### Screen of crystals that contain arsenic by shear modulus

Among 11 crystals that contain arsenic, one with a shear modulus within 1 GPa of 39 GPa is sought. Calculations with PET-OMAD-S in UPET are run for one candidate at a time. The table below lists the volume per atom of each candidate, taken from earlier calculations.

```
candidate    structure  volume per atom (Å³)
GaSb3As3P         Pmm2                  23.5
In4As3P           Pmm2                  27.5
TaNbAs2             Pm                  19.6
GaIn3As3N         Pmm2                  23.2
TaSiAs          P4/nmm                  15.8
AlGaInAs3         Fdd2                  24.5
In4Sb2AsP          R3m                  30.6
Pb3As2O8            C2                  15.3
InAs       zinc blende                  28.3
Ga3As2N          I-4m2                  18.3
Ga4SbAs2P          R3m                  23.4
```

Within crystals that contain arsenic, earlier results point to a lower shear modulus for those with a larger volume per atom, in most cases. This serves as a guide in the search. The first candidate is GaSb3As3P, and its shear modulus comes out as 27 GPa. That is too low, so a crystal with a smaller volume per atom comes next: TaNbAs2, with 19.6 Å³. It gives 42 GPa. That is too high, so a crystal with a larger volume per atom comes next: GaIn3As3N, with 23.2 Å³. It gives 30 GPa. After three runs, the search ends without a match. Judging from the computed results and the search rule, the volume per atom of the wanted crystal is expected to lie between 19.6 Å³ and 23.2 Å³. No remaining candidate has a volume per atom in that interval. The closest result was that of TaNbAs2, with 42 GPa.